The volume per atom of MnCoPt2B2 (Cm) as a function of biaxial strain in the (001) plane

To establish the biaxial strain in the (001) plane that gives MnCoPt2B2 (Cm) a volume per atom of 10.71 Å³, within 0.01 Å³, a series of PBEsol calculations is run in VASP. Calculations are available only at 0, +1.2, +2.4 and +3.6 %.

At 0 %, the starting point, the calculation gives 10.64 Å³.

Because stretching a crystal usually gives it more volume, a value that is too low points to +1.2 % as the next setting. This run gives 10.71 Å³. The result meets the target of 10.71 Å³ within the tolerance, so the search stops after two runs.